## Finding the biaxial strain in the (001) plane that gives As4P3Cl3 (Pc) a target volume per atom

This brief looks for the biaxial strain in the (001) plane at which As4P3Cl3 (Pc) has a volume per atom of 24.599 Å³, to within 0.040 Å³. The calculations use PBE+D3(BJ) and are run with VASP. For reference, the available settings are 0, +0.75, +1.5 and +2.25 %, and no others.

Starting at 0 %, the calculation gives 23.801 Å³. The value so far is too low. Since stretching a crystal usually gives it more volume, the next run moves to +0.75 %, which gives 24.064 Å³. The last two points define a straight line that meets the target at about +2.28 %. At +2.25 %, the closest available setting, the value is 24.573 Å³. This falls within the tolerance, so the search is complete.